Here we search for the biaxial strain in the (0001) plane that brings the minimum direct gap of Mo2Te3Se (P3m1) to 0.762 eV within 0.009 eV, using rev-vdW-DF2 in Quantum ESPRESSO 7.5. We can only run the calculation at the following settings: -0.75, 0, +0.75 and +1.5 %.

The first run, at 0 %, gives 0.827 eV.

We are above the target and need a second point to find the direction. At -0.75 % the result is 0.893 eV.

From the last two runs, a straight line suggests +0.74 %. We take the nearest available setting, +0.75 %, and obtain 0.764 eV.

This is close enough to 0.762 eV, so the search is complete after three runs.